Task: among 13 crystals of space group P3m1, find one with a phonon-limited resistivity at 300 K of 8.27 μΩ cm ± 1.00 μΩ cm. Candidates are calculated one by one with r2SCAN in the unnamed code.

The table below lists the Drude plasma energy for each candidate, as obtained in earlier calculations.

```
candidate  Drude plasma energy (eV)
Al3NiIrRu                     4.563
TaMo2CN2                      3.982
TaWC                          5.827
AlGa2AsN2                     2.537
Ta2NbCN2                      3.993
TiVCN                         3.017
In3NiPd                       5.399
ZrHfAsC                       3.471
In3NiAg                       5.323
Cu3AgPt2                      7.055
HfNbN                         2.813
Ta3NbN2                       6.074
HfTaCN                        3.561
```

In earlier results for crystals of space group P3m1, the phonon-limited resistivity at 300 K is mostly lower where the Drude plasma energy is higher. This was taken as a guide for the search among crystals of space group P3m1.

In3NiAg is calculated first: 10.23 μΩ cm. To bring the value down, In3NiPd is calculated (Drude plasma energy 5.399 eV, higher): 8.11 μΩ cm. This matches the target within the tolerance, and the search ends with this crystal.